## Locating a target in-plane stress for FeNiRu2 (C2/m) by scanning the biaxial strain in the (001) plane

At which biaxial strain in the (001) plane does FeNiRu2 (C2/m) attain an in-plane stress of -11.80 GPa, within 1.00 GPa? PBEsol calculations in VASP 6.6.1 address this. Within this study, simulations are restricted to -2.4, -1.2, +1.2 and +2.4 %.

Starting from +1.2 %, the result is 4.80 GPa. At this stage the result is too high. It is known that more stretching needs more tensile stress. The search therefore moves to -1.2 %, which yields -5.60 GPa. Next comes -2.4 %, the setting closest to the linear estimate of about -2.6 %. It gives -12.07 GPa. Agreement with the target of -11.80 GPa is within the tolerance, which concludes the search after three runs.